The aim is to find the pressure at which In2PI (P-6m2) has a lattice parameter a of 4.12 Å, to within 0.01 Å. The runs use rev-vdW-DF2 in VASP. The choice is limited to 0, 1, 2 and 4 GPa. Settings in between can't be run.

Run one is at 0 GPa and yields 4.21 Å. We are too high at the moment. Since pressure usually shortens the lattice parameters, 1 GPa is the sensible next step. It comes out at 4.17 Å. The linear estimate from the last two runs is about 2.2 GPa. The closest available setting is 2 GPa, and it gives 4.12 Å. Good enough. The search is finished.